The task is to find, among 15 crystals that contain gallium, one with a minimum direct gap of 2.783 eV, within 0.200 eV. Candidates are calculated one after another with PBE in Quantum ESPRESSO 7.5. The mean nearest-neighbour distance of each candidate is known from earlier calculations and is listed in the table below.

| candidate | mean nearest-neighbour distance (Å) |
|---|---|
| Al2Ga3P5 (R3m) | 2.38 |
| Sc2AlGaO6 (P-6m2) | 1.96 |
| GaAlN2 (Pca2_1) | 1.92 |
| YGaIn2O6 (R3) | 2.08 |
| GaAl3N4 (Pm-3m) | 2.06 |
| GaIn3Cd2O8 (R-3m) | 2.12 |
| ScAl2Ga3N6 (P3m1) | 1.95 |
| LiMg6GaO8 (P4/mmm) | 2.04 |
| LiGaF4 (R-3m) | 2.02 |
| Y2GaInN4 (P-42m) | 2.11 |
| GaInN2 (P4/nmm) | 2.12 |
| Al2Ga4Sb3P3 (Pmm2) | 2.49 |
| Sc3GaO6 (R3) | 2.02 |
| Ga2InAsP2 (I-4m2) | 2.45 |
| YGa5N6 (P3m1) | 1.99 |

We can use a trend from earlier results for crystals that contain gallium: those with a larger mean nearest-neighbour distance mostly show a smaller minimum direct gap. Starting with ScAl2Ga3N6, we obtain 2.488 eV. The result lies below the target, so we pick GaAlN2, whose mean nearest-neighbour distance of 1.92 Å is smaller. Its result is 2.863 eV. The result is within the tolerance, so this is the crystal we were looking for.